## Finding the pressure that gives ScCu2 (I4/mmm) the wanted Fermi velocity

The question is at which pressure the Fermi velocity of ScCu2 (I4/mmm) reaches 5.001 ×10⁵ m/s, within 0.010 ×10⁵ m/s. We answer it with PBEsol calculations in VASP 6.6.1. The set of possible runs is limited to 0, 5, 10 and 15 GPa.

Our first setting is 10 GPa, and it gives 5.132 ×10⁵ m/s.

We're above the target, and from one run we can't see which way to go. The next run, at 5 GPa, gives 5.069 ×10⁵ m/s.

A linear estimate from the last two points puts the target near -0.4 GPa. So we go to 0 GPa, the closest available setting, and get 5.000 ×10⁵ m/s.

So the result falls within the tolerance, and the search is finished after three runs.